For TiNb2WO8 (Cm), the pressure is varied until the volume per atom reaches 12.043 Å³ within 0.030 Å³. Each run is a PBEsol calculation in the unnamed plane-wave code. No values are stored for settings other than 0, 3, 6 and 9 GPa.

Starting at 0 GPa gives a value of 12.448 Å³.

It is known that pressure lowers the volume per atom. With the current value too high, the next setting is 6 GPa, and it gives 12.056 Å³. That result is close enough to 12.043 Å³, and the search stops after two runs.